Picking one of the crystals that contain ruthenium by its Debye temperature

Among 13 crystals that contain ruthenium, which one has a Debye temperature close to 351.91 K? We accept anything within 10.00 K. Each run is an r2SCAN calculation in the unnamed plane-wave code. The table below lists the volume per atom for each candidate. These values come from earlier calculations.

| candidate | structure | volume per atom (Å³) |
|---|---|---|
| Al2NiRu | P4/mmm | 12.58 |
| NbRu4Mo | C2/m | 14.81 |
| LaRu3B2 | P6/mmm | 13.57 |
| PdRuGe | half-Heusler | 15.84 |
| RuWGe2 | Heusler | 14.41 |
| AgRhRu2 | P3m1 | 14.47 |
| Ta3AlRu2 | P4/mmm | 16.23 |
| CoRuMo2 | P4/mmm | 13.65 |
| AlRuO3 | cubic perovskite | 9.86 |
| Al4Co2AgRu | I4/mmm | 12.84 |
| Ti2Al2RhIrRu2 | I4mm | 13.95 |
| AlGaRu2 | Heusler | 13.36 |
| TaRuWMo | F-43m | 15.66 |

We can lean on earlier results for crystals that contain ruthenium. In those, the Debye temperature is mostly lower where the volume per atom is larger. So we pick candidates with that in mind.

The first candidate is AlRuO3. Its Debye temperature comes out at 682.68 K. Too high. We move to AgRhRu2, whose volume per atom is larger at 14.47 Å³. That gives 390.35 K. Fit a line through the two latest results. It suggests a volume per atom of roughly 15.08 Å³. Among the rest, NbRu4Mo is closest with 14.81 Å³. That gives 373.46 K. The value is above the target. Next comes a crystal with a larger volume per atom: TaRuWMo, at 15.66 Å³. Its result is 384.86 K. The result for TaRuWMo moved away from the target. That goes against the rule of thumb. So the volume per atom is not all that matters. Being too high, the value called for a crystal with a larger volume per atom. Ta3AlRu2, at 16.23 Å³, was chosen and gave 345.97 K. This is close enough to 351.91 K. So this crystal is the one we wanted.